This memo tracks a search: for W2MoSi6 (C222), what biaxial strain in the (100) plane brings the density to 8.49 g/cm³ within 0.02 g/cm³? Each run uses PET-OMAD-S in UPET. Keep in mind that the calculations can only be done at -1.2, 0, +1.2 and +2.4 %.

Our first run is at 0 %. It comes out at 8.78 g/cm³.

So far the result is too high. We know that stretching a crystal usually lowers its density, so that points to +2.4 % as the next setting. It gives 8.48 g/cm³.

That is inside the tolerance, so the search stops here after two runs.